Calculations with PBE in VASP 6.6.1 are carried out at several values of the biaxial strain in the (100) plane until the maximum atomic spin moment of Sr3Ru2O7 (I4/mmm) lies within 0.004 μB of 1.352 μB. Only the settings -2.25, -1.5, -0.75 and 0 % may be used for the runs.

The search begins at 0 %, which gives 1.362 μB. At the extreme setting used first, the value was too high. This leaves only the settings on one side to be tried. The run at −0.75 % gives 1.353 μB. This falls within the tolerance of the target, so the search ends.